Goal: a volume per atom of 14.21 Å³ (tolerance 0.09 Å³) for Al5Cu4Ag3 (Cmm2), by adjusting the pressure. Method: PBEsol in VASP. Calculations can be carried out at 0, 5, 10 and 20 GPa and at no other setting.

Starting point: 20 GPa, result 13.03 Å³. So far the result is too low. It is known that pressure lowers the volume per atom. On that basis I continued with 5 GPa, which gave 14.26 Å³. The result lies within the tolerance of the target, so no further runs are needed.